The question is at which isotropic strain the shortest interatomic distance of Cu3N (Pm-3m) reaches 1.804 Å, to within 0.003 Å. We answer it by calculation with LDA in the unnamed code. We should keep in mind that runs can only be made at the following settings: -3, -2.4, -1.8, -1.2, -0.6 and 0 %.

Starting at -1.2 %, we find 1.838 Å. The value so far is too high. Since stretching the lattice lengthens the bonds, the next setting should lie on the side this indicates, and so we take -1.8 %, which gives 1.827 Å.

The straight line through the two most recent results crosses the target close to -3.05 %. So we run at -3 %, the nearest setting, and get 1.805 Å. With this the target of 1.804 Å is reached within the tolerance, and the search ends after three runs.